Target: a volume per atom of 12.914 Å³ for RbKNb2O6 (P4/mmm), within 0.010 Å³. Setting varied: strain along [001] under uniaxial stress. Method: r2SCAN in VASP 6.6.1. The data set covers -1.6, -0.8, 0, +0.8 and +1.6 % and no other settings.

First run: at 0 %, 12.986 Å³.

Because stretching a crystal usually gives it more volume, a value that is too high calls for a move to -0.8 %. The run with -0.8 % gives 12.917 Å³. This is close enough to 12.914 Å³. The search is complete.